For AlInP2 (P3m1), a band gap of 0.94 eV is wanted, within 0.01 eV. The strain along [1-100] under uniaxial stress that gives it is found from PBEsol calculations in GPAW. Runs are possible only at 0, +1, +2 and +3 %.

First, 0 % is tried. It gives 0.99 eV. Too high a value was returned by the first run. That run had been made at an extreme setting. For this reason the remaining candidates all lie on one side, and +2 % is taken next. The result is 0.89 eV. By a linear estimate, about +1.0 % is needed. This is rounded to +1 %. There, 0.94 eV is obtained. The target of 0.94 eV is therefore reached within the tolerance. The search stops here.